Task: find which of 9 point defects in crystals that contain germanium has a defect formation energy of 2.468 eV, within 0.070 eV. The defect formation energy is calculated for one candidate at a time with LDA in CP2K.

The maximum shift of a host atom of every candidate is known from earlier calculations and is listed below.

```
candidate    crystal structure                                                defect  max. shift of a host atom (Å)
Si4Ge3Sn                  P3m1           Ge vacancy (next to 4 Si), cell of 31 atoms                           0.35
Si5Ge2                    Imm2                     Cu interstitial, cell of 29 atoms                           0.09
SiGe5                     Imm2           Ge vacancy (next to 4 Ge), cell of 29 atoms                           0.41
SiGe9                      I-4                   Ge-on-Si antisite, cell of 40 atoms                           0.04
SiGeSn2O8                 Cmm2                      O interstitial, cell of 25 atoms                           0.56
GeBiSbTe4                  R3m  Te vacancy (next to 3 Ge and 3 Sb), cell of 27 atoms                           0.20
GeSb2Te3S                  R3m    Ge-on-Te antisite (next to 6 Sb), cell of 28 atoms                           0.43
Ge3Sn                       Cm            Ge vacancy (site 8 of 9), cell of 23 atoms                           0.54
GeBi2Sb2Te7               P3m1            Te vacancy (site 5 of 7), cell of 35 atoms                           0.34
```

For point defects in crystals that contain germanium, the defect formation energy is mostly higher where the maximum shift of a host atom is larger, according to earlier results. The next candidate is chosen on this basis. The first candidate is the Ge-on-Si antisite in SiGe9, with a defect formation energy of -0.041 eV. Too low. A candidate with a larger maximum shift of a host atom is next, the O interstitial in SiGeSn2O8 (0.56 Å), which gives 2.479 eV. This is the crystal being looked for. The search ends after two runs.